To find the biaxial strain in the (001) plane that brings the mean nearest-neighbour distance of Ga5InN6 (Cm) to 1.991 Å within 0.001 Å, runs with PBE in VASP are made at several settings. Runs could be performed at -2, -1, 0, +1 and +2 % and at no other settings.

A first calculation at 0 % gives 1.978 Å. The value so far was too low. Since stretching a crystal usually moves its atoms apart, the next run moved to +2 %, which gave 1.991 Å. Since this is within the tolerance of the target value, the search was complete after two runs.